# The volume per atom of Zn3SeS2 (Cc) as a function of strain along [100] under uniaxial stress

The question here: at what strain along [100] under uniaxial stress does the volume per atom of Zn3SeS2 (Cc) reach 19.33 Å³, within 0.01 Å³? We answer it with LDA calculations in GPAW. In this set of calculations, runs are possible at -2.4, -1.6, -0.8 and 0 % and nowhere in between.

Our first calculation is at 0 %, and it gives 19.39 Å³. The current value is too high. From physics, stretching a crystal usually gives it more volume, so the search moves on to −0.8 %. The result is 19.33 Å³. This lands close enough to 19.33 Å³, and we stop.